Selection of crystals of space group P-6m2 that contain nitrogen by density of states near the Fermi level

Among 9 crystals of space group P-6m2 that contain nitrogen, one is sought whose density of states near the Fermi level equals 0.8 states/eV per atom, to within 0.1 states/eV per atom. Candidates are calculated one after another with PBE+D3(BJ), using GPAW. Earlier calculations provide the volume per atom of each candidate, as listed in the following table.

```json
[
  {"candidate": "CuSiN2", "volume per atom (Å³)": 10.8},
  {"candidate": "FeB3N4", "volume per atom (Å³)": 10.2},
  {"candidate": "HgSiN2", "volume per atom (Å³)": 14.5},
  {"candidate": "InB3N4", "volume per atom (Å³)": 12.1},
  {"candidate": "WMoBr2N2", "volume per atom (Å³)": 14.5},
  {"candidate": "WMoI2N2", "volume per atom (Å³)": 16.0},
  {"candidate": "AlPN2", "volume per atom (Å³)": 12.2},
  {"candidate": "TaMoI2N2", "volume per atom (Å³)": 17.0},
  {"candidate": "CdSiN2", "volume per atom (Å³)": 14.2}
]
```

The choice of candidates rests on earlier findings for crystals of space group P-6m2 that contain nitrogen, according to which their volumes per atom and densities of states near the Fermi level mostly increase together.

Starting with HgSiN2, the calculated density of states near the Fermi level amounts to 0.4 states/eV per atom. As the result is too low, TaMoI2N2 is chosen next, its volume per atom of 17.0 Å³ being larger. It produces 0.7 states/eV per atom. The value lies within the tolerance of the target, and the crystal sought has been identified after two runs.